### Finding the biaxial strain in the (100) plane at which TiTaN (P4/nmm) reaches a target strain normal to the plane

To locate the biaxial strain in the (100) plane at which TiTaN (P4/nmm) attains a strain normal to the plane of -0.74 % within 0.08 %, we performed r2SCAN calculations in the unnamed code at several settings. Only the settings -1, -0.5, +0.5 and +1 % are admissible in the runs, which means that the search proceeds over these values alone.

Starting at -0.5 %, we obtain 0.43 %. As the current result is too high and a crystal that is stretched in a plane usually gets thinner across it, the search continues on the side this indicates, with +1 %. That run gives -0.75 %. The target of -0.74 % is thus met within the tolerance, which concludes the search. An interpolation between the calculated points indicates that the value would equal -0.74 % at roughly +0.987 %.